# Workflow record: minimum direct gap of BeTe (wurtzite) controlled by thickness of a film with (11-20) faces

The aim was to find the thickness of a film with (11-20) faces at which the minimum direct gap of BeTe (wurtzite) reached 3.529 eV, within 0.070 eV. Calculations with PBE in GPAW 26.7.0 were used to answer this. The set of settings at which runs could be made was restricted to 4, 8, 12 and 16 Å.

The first run, at 8 Å, gave 4.033 eV. As the value exceeded the target and one run could not show the direction, a second run was made at 4 Å. It returned 4.720 eV. As the result had moved away from the target, the direction was reversed and 16 Å was tried. It gave 3.353 eV. Since the target fell between the values at 8 Å and 16 Å, 12 Å was chosen next. It gave 3.561 eV. The result lay close enough to the target of 3.529 eV, so the search stopped here.